I want to find, among 11 crystals of space group I-42m, one with an effective hole mass of 0.479 mₑ, within 0.040 mₑ. I compute the candidates one after another with r2SCAN in VASP 6.6.1. For each candidate the band gap is available from earlier calculations and is listed here.

| candidate | band gap (eV) |
|---|---|
| SrTiAl2O6 | 1.69 |
| CdAg2I4 | 2.24 |
| Cu2HgI4 | 0.88 |
| ZrHf2SnSe8 | 0.76 |
| MgGa2Se4 | 1.67 |
| SrZrAl2O6 | 3.24 |
| GaAgHg2S4 | 0.52 |
| Zr3TiO8 | 3.84 |
| In2CdSiAs4 | 0.59 |
| SrHfAl2O6 | 3.71 |
| Na2SrSnS4 | 2.96 |

In earlier results for crystals of space group I-42m, the ones with a larger band gap have mostly shown a larger effective hole mass. This guides which candidate I try next.

Run 1: Na2SrSnS4, with an effective hole mass of 1.301 mₑ. Since the result exceeds the target, I choose ZrHf2SnSe8, with a smaller band gap of 0.76 eV. It yields 0.492 mₑ. This is the crystal sought. The search is complete.